**Locating the strain along [100] under uniaxial stress at which Ga3InSe4 (Cm) reaches a target minimum direct gap**

Using PBE+D3 in SIESTA 5.4.2, we look for the strain along [100] under uniaxial stress at which the minimum direct gap of Ga3InSe4 (Cm) equals 0.697 eV to within 0.009 eV. We took the structures as relaxed with PBE+D3(BJ) and did not relax them again. We can run the calculation at 0, +0.75, +1.5 and +2.25 %, and at no other setting.

We start at 0 % and obtain 0.628 eV.

Because the first run already sat at the end of the range and came out too low, every remaining setting lies on one side of it. We therefore continued with +0.75 % and obtained 0.691 eV. Since this is within the tolerance, we stop here.